The aim was a lattice parameter c of 5.371 Å for AlN (wurtzite), to within 0.040 Å, by adjusting the share of Al replaced by In. The calculations used r2SCAN+D4 in the unnamed code. Calculations can only be run at the following settings: 0, 25, 50, 75 and 100 %.

At 0 %, the calculation gives 4.963 Å. Since the starting point was an extreme setting and the result was too low, the search can only move in one direction. The next candidate is 25 %, and it yields 5.192 Å. A straight line through the last two runs reaches the target at about 45 %. The nearest available setting is 50 %, which gave 5.351 Å. This agrees with 5.371 Å within the tolerance, so no further runs are needed.